This search covers 8 films that contain nickel. The target ionisation energy is 4.09 eV, within 0.20 eV. Candidates are calculated one after the other with r2SCAN in the unnamed code.

The candidates and their mean nearest-neighbour distance, as known from earlier calculations, are as follows.

```
candidate        crystal structure                    film  mean nearest-neighbour distance (Å)
NiWO4(010)                    P2/c                   5.6 Å                               1.8074
TiNiGe(110)           half-Heusler                   7.9 Å                               2.3626
NiMoO4(110)                   Cmcm                  14.1 Å                               1.7945
BaNiF6(11-20)                    –  11 Å, F at the surface                               1.8979
HfTiNi2Sn2(110)             Pmn2_1                   3.8 Å                               2.3914
SrNiO3(10-10)               P6_3mc                  18.5 Å                               2.0095
BaY2NiO5(100)                 Immm                   3.7 Å                               2.1683
MnNiF6(11-20)                  R-3                  12.4 Å                               1.8144
```

Guide for the search: in earlier results for films that contain nickel, the ionisation energy is mostly lower where the mean nearest-neighbour distance is larger.

Start with NiWO4(010). The run gives 7.95 eV.

Too high. So the next candidate has a larger mean nearest-neighbour distance. This is TiNiGe(110), at 2.3626 Å. Result: 4.22 eV.

This crystal meets the target. The search is complete.